Which biaxial strain in the (001) plane brings the density of WMoN2 (Cc) to 12.87 g/cm³, within 0.02 g/cm³? r2SCAN calculations in VASP 6.6.1 are made at several settings to find out. The available settings are limited to -3, -2, -1 and 0 %.

At 0 %, the first result is 12.54 g/cm³.

It is known that stretching a crystal usually lowers its density. The value so far being too low, -1 % was chosen next and gave 12.70 g/cm³.

By a straight line through the two latest values, the target lies at about -2.1 %. At -2 %, the nearest setting, the result is 12.87 g/cm³.

This meets the target of 12.87 g/cm³ within the tolerance, and the search stops after three runs.